A target density among crystals that contain scandium

Goal: among 12 crystals that contain scandium, one with a density of 4.423 g/cm³, within 0.100 g/cm³. The density is calculated per candidate with MACE-MPA-0 in MACE. The mean atomic mass needs no new calculation. Its values for all candidates are:

```
candidate           mean atomic mass (u)
LaScTe (P4/nmm)                   103.82
ScInO3 (R3)                        41.55
ScInB2O6 (R-3)                     27.74
ScPt (CsCl type)                  120.02
Ba2ScBiO6 (P4/mmm)                 62.46
YScAl2N4 (Cm)                      30.48
YSc2Ga3N6 (Cm)                     39.34
GdScIn (P6_3/mmc)                 105.68
BaSrScBiO6 (R3)                    57.49
ScGaIn2N4 (Pm)                     50.04
NaScHf2O6 (I-42m)                  52.09
Sc3Al2InN6 (Pmm2)                  32.31
```

For crystals that contain scandium, earlier results link a higher mean atomic mass to a higher density in most cases. The choice of candidates follows this rule.

1. We start with NaScHf2O6 and obtain a density of 6.880 g/cm³.
2. This is too high, so the next candidate has a lower mean atomic mass: ScInB2O6, with 27.74 u. It gives 4.340 g/cm³.

The result matches the target of 4.423 g/cm³, so this is the crystal sought. The search ends after two runs.